**Crystals that contain sulfur: locating a crystal with a prescribed band gap**

From 17 crystals that contain sulfur, a crystal with a band gap of 1.5 eV, within 0.1 eV, was sought. Each candidate was calculated individually with r2SCAN in VASP.

The search was guided by the known mean atomic mass of each candidate, given in the table below.

```
candidate	structure	mean atomic mass (u)
MnCu2GeS4	Pmn2_1	48
Mg2Ge2Te3S3	Cm	67
CsTaS3	P6_3mc	82
Pt2WSnS8	C2/m	79
K2VAgS4	Fddd	46
Cd3Te2S	I-4m2	104
Zn3Se2S	P3m1	64
Li4Cd2GeSnS8	Pm	44
Ta2CS	P6_3/mmc	101
Hg6TeSe3S2	Pm	136
LaTiSO2	P4/mmm	50
InAgS2	I-42d	72
AgHgPS3	Cc	73
Hf2SN2	P6_3/mmc	83
Ba2AuSbS4	Pmmm	90
InCuSeS	Pmm2	72
SrSO3	P2_1/m	34
```

Earlier results for crystals that contain sulfur showed that those with a higher mean atomic mass mostly had a smaller band gap. This guided the choice of candidates.

The initial candidate, MnCu2GeS4, gave a band gap of 0.8 eV. The result was too low, so a crystal with a lower mean atomic mass was chosen next: SrSO3, with a mean atomic mass of 34 u. It gave 5.0 eV. A straight line through the last two results placed the target at a mean atomic mass of about 46 u. Of the remaining candidates, K2VAgS4 came closest (46 u) and gave 1.5 eV. This crystal met the requirement, and the search ended after three runs.